Finding the share of Cd replaced by Mg that gives CdSe (zinc blende) a chosen effective hole mass

For CdSe (zinc blende), we want the share of Cd replaced by Mg that gives an effective hole mass of 0.242 mₑ within 0.020 mₑ. Calculations with PBEsol in the unnamed plane-wave code settle this. Runs are possible only at the following settings: 0, 25, 50, 75 and 100 %.

Our first run is at 50 %. It yields 0.331 mₑ. Too high so far, and with one point the direction is unknown. The run at 100 % gives 0.494 mₑ. A linear estimate from the last two runs puts the target near 23 %. We run at 25 %, the closest setting available, and get 0.242 mₑ. This is within the tolerance, so the search ends here.